Finding the biaxial strain in the (0001) plane at which SiC (P6_3mc) reaches a target density

This section seeks the biaxial strain in the (0001) plane that brings the density of SiC (P6_3mc) to 3.11 g/cm³, within 0.01 g/cm³. The calculations are done with CHGNet 0.3.0 in the chgnet package. Only the settings -3, -1.5, 0, +1.5 and +3 % were available for the runs.

With 0 % as the first setting, the result is 3.17 g/cm³.

It is known that stretching a crystal usually lowers its density. With the present value too high, the next run therefore uses +3 %, which yields 3.06 g/cm³.

According to a linear estimate from the last two runs, the target lies near +1.6 %. The closest available setting, +1.5 %, gives 3.12 g/cm³.

Here the tolerance is met, and the search stops after three runs in total.

The complete set of runs, arranged in the order in which they were made, is given in the table that follows.

| strain (%) | density (g/cm³) |
|---|---|
| 0 | 3.17 |
| 3 | 3.06 |
| 1.5 | 3.12 |